### Adjusting the share of Te replaced by S to reach a set ionisation energy in Bi2Te3 (single layer)

The share of Te replaced by S at which the ionisation energy of Bi2Te3 (single layer) attains 5.42 eV, within 0.04 eV, was located by means of PBE calculations in GPAW 26.7.0. Runs are available at 0, 50, 83.3 and 100 % and at no other settings.

The first calculation, at 83.3 %, gave 6.30 eV.

The value is too high, and one point alone does not indicate the direction of the trend. A second run at 50 % gave 5.54 eV.

The value moved towards the target without reaching it. A further calculation at 0 % returned 5.43 eV.

With this value inside the tolerance, the search was concluded.